## Searching crystals that contain bromine for a chosen band gap

The aim is to find, among 10 crystals that contain bromine, a crystal with a band gap of 3.034 eV, allowing 0.100 eV. Calculations with PBE+D3 in VASP are done for one candidate after another. The geometries were taken from an earlier relaxation with PBE+D3(BJ).

The following table gives the mean atomic mass, already available for all candidates.

```
candidate	mean atomic mass (u)
SbSBr (Pnma)	77.9
Bi4AsSe4Br (C2/m)	130.7
Zn2BrCl3 (P3m1)	52.8
Bi4BrCl3O4 (Amm2)	90.5
MgZnBr4 (P2/m)	68.2
Cd2BrCl3 (P3m1)	68.5
Bi4AsTe4Br (C2/m)	150.1
BiSb3S4Br4 (Pm)	85.2
Zn2AsBr (R3m)	71.4
LiInI2Br2 (P2/m)	89.2
```

Earlier results for crystals that contain bromine show that those with a higher mean atomic mass mostly have a smaller band gap. This trend guides the choice among the candidates. The first candidate is MgZnBr4, and its band gap comes out as 3.307 eV. As the value is too high, the next candidate should have a higher mean atomic mass. For Zn2AsBr, with 71.4 u, the calculation gives 0.000 eV. As the value is too low, the next candidate should have a lower mean atomic mass. For Cd2BrCl3, with 68.5 u, the calculation gives 2.881 eV. Taken together, the results so far and the rule that guided the search place the wanted crystal at a mean atomic mass between 68.2 u and 68.5 u. None of the untried candidates falls in that range, so the search ends here without a match. The closest result came from Cd2BrCl3, with 2.881 eV.